### The mean nearest-neighbour distance of ZnO (wurtzite) as a function of biaxial strain in the (0001) plane

To determine the biaxial strain in the (0001) plane that gives ZnO (wurtzite) a mean nearest-neighbour distance of 1.9574 Å (within 0.0007 Å), I performed calculations with Tersoff in LAMMPS. The available data are limited to the settings -1.5, -1, -0.5 and 0 %.

The run at -0.5 %, with which I began, gives 1.9667 Å. The search has so far produced a value that is too high. As stretching a crystal usually moves its atoms apart, the setting to try next is -1 %. Its result is 1.9623 Å.

A linear estimate from the last two results places the target near -1.56 %. I therefore ran at -1.5 %, the closest setting available, which gives 1.9579 Å. With this result inside the tolerance, no further runs are needed. The search took three runs.